Screening crystals of space group P4/mmm for a target mean nearest-neighbour distance

Among 12 crystals of space group P4/mmm, the workflow seeks one with a mean nearest-neighbour distance within 0.03 Å of 2.86 Å, calculating the mean nearest-neighbour distance with PBEsol in SIESTA 5.4.2 for one candidate at a time. The mean atomic mass of each candidate is already known:

```
candidate  mean atomic mass (u)
Li2InPTe                  57.45
Na2Mg3P2S                 26.61
SiGePb6O2                137.59
GeSnSe2                   87.32
Ba2ZnCuO4                 58.45
RbCoF3                    40.28
FeNi                      57.27
KLaRu2O6                  47.61
LaYS2                     72.98
Cd2TeS                    96.12
NaSnBr2F                  64.10
LuYIn6                   119.10
```

For crystals of space group P4/mmm, the mean nearest-neighbour distance is mostly larger where the mean atomic mass is higher, according to earlier results. The next candidate is chosen on this basis. The search starts with FeNi, whose mean nearest-neighbour distance comes out as 2.48 Å. Since the value is too low, the next candidate is Cd2TeS, whose mean atomic mass is higher (96.12 u). Result: 2.87 Å. Cd2TeS gives 2.87 Å, which meets the target of 2.86 Å. The search took two runs.